Finding the biaxial strain in the (001) plane that gives HgSnH2O4 (Pmc2_1) the mean nearest-neighbour distance we want

Our goal here is a mean nearest-neighbour distance of 1.446 Å for HgSnH2O4 (Pmc2_1), within 0.001 Å. We vary the biaxial strain in the (001) plane and calculate each setting with SevenNet-0 in SevenNet. The runs are limited to -1, 0, +1 and +2 %, and nothing in between.

The first run, at 0 %, gives 1.449 Å. Right now we are too high. Here the physics helps: stretching a crystal usually moves its atoms apart. That points us to −1 %, which gives 1.445 Å. This one lands close enough to 1.446 Å, inside the tolerance, and the search ends. We can interpolate between the runs to find where exactly 1.446 Å falls: at about −0.75 %.